PBE calculations in VASP are used to find the biaxial strain in the (010) plane at which TaNbCN (Pmm2) has a Fermi velocity of 3.490 ×10⁵ m/s, to within 0.020 ×10⁵ m/s. The available settings are -1.2, 0, +1.2 and +2.4 %, and no runs can be made at other values.

Initial setting 0 % gives 3.639 ×10⁵ m/s. Above target. To find the direction, a second run at -1.2 %: 3.719 ×10⁵ m/s.

The last two points put the target near +2.2 % on a straight line. Run at +2.4 %, the nearest available, gives 3.444 ×10⁵ m/s. The target sits between 0 % and +2.4 %, so +1.2 % is next. Result: 3.548 ×10⁵ m/s. The target of 3.490 ×10⁵ m/s falls between the results of two adjacent settings, +1.2 % and +2.4 %. Both miss the tolerance, so the search stops without a match. The best available is +2.4 % at 3.444 ×10⁵ m/s. A linear estimate places the target at about +1.9 %.